Finding a wanted minimum direct gap among crystals of three elements

Among 10 crystals of three elements, I searched for one with a minimum direct gap of 3.773 eV, within 0.100 eV. The calculations used SCAN in VASP 6.6.1, one candidate per run. Before these calculations, the structures were relaxed with PBEsol. Below is the mean atomic mass of each candidate, known before the search.

| candidate | structure | mean atomic mass (u) |
|---|---|---|
| Sc6InN7 | R-3m | 34 |
| Cd5SeS4 | I-4m2 | 77 |
| AgPO3 | R3m | 37 |
| Pb7Se3S4 | R3m | 130 |
| Ta3NbO10 | Cm | 57 |
| GaAgO2 | P6_3/mmc | 52 |
| GaIn3N4 | R-3m | 59 |
| B3PN2 | I-4m2 | 15 |
| NaLiC2 | Imm2 | 13 |
| Mg2OsH6 | Fm-3m | 27 |

Among crystals of three elements, a higher mean atomic mass mostly goes with a smaller minimum direct gap. That is what earlier results show. It guided my choice here.

1. I started with GaAgO2, which gives 2.326 eV.
2. Too low, so I picked NaLiC2, whose mean atomic mass is lower at 13 u. Its result is 3.790 eV.

That matches the target of 3.773 eV. The search ends with this crystal, after two runs.